Target minimum direct gap: a search across crystals that contain aluminium

I looked for a crystal among 11 crystals that contain aluminium with a minimum direct gap of 1.5 eV, within 0.2 eV, calculating the minimum direct gap for one candidate at a time with G0W0@PBE in VASP 6.6.1. The structures used here are those obtained from an earlier relaxation with PBE. For all candidates, the mean atomic mass is known beforehand. The values are listed below.

```
candidate,mean atomic mass (u)
AlInO3 (I4/mcm),37.96
TaNbAl2O8 (Cm),37.98
ScAlIn2N4 (P3m1),44.70
YSc2AlO6 (R3),30.18
AlN (zinc blende),20.49
Sc3AlO6 (R3),25.78
LaYAl2O6 (P-3m1),37.78
GaAlN2 (R-3m),31.18
Al2AsP (P-4m2),39.96
YAl2InN4 (P3m1),39.21
AlAgO2 (P6_3/mmc),41.71
```

I picked the next candidate using a trend seen in earlier results for crystals that contain aluminium, where those with a higher mean atomic mass mostly have a smaller minimum direct gap.

1. The minimum direct gap of YSc2AlO6, the first candidate, is 6.7 eV.
2. Because this is too high, I picked ScAlIn2N4 next, with a higher mean atomic mass (44.70 u). The calculation yields 1.5 eV.

This crystal is therefore the one I was looking for.